At which biaxial strain in the (110) plane does PbTiO3 (P4mm) reach a minimum direct gap of 2.055 eV, within 0.020 eV? Runs with PBEsol in VASP 6.6.1 answer this. Runs are possible only at -2, -1, 0, +1 and +2 %.

Starting at 0 %: 2.183 eV. Too high, and the direction is not yet known. Second run at −2 %: 1.986 eV. The last two runs put the target at about −1.3 % on a straight line. The closest setting, −1 %, gives 2.100 eV. The target of 2.055 eV is bracketed by the neighbouring settings −2 % and −1 %, yet both results miss the tolerance. The nearer one is −1 %, giving 2.100 eV. A straight line between them reaches 2.055 eV at about −1.4 %. No available setting meets the target.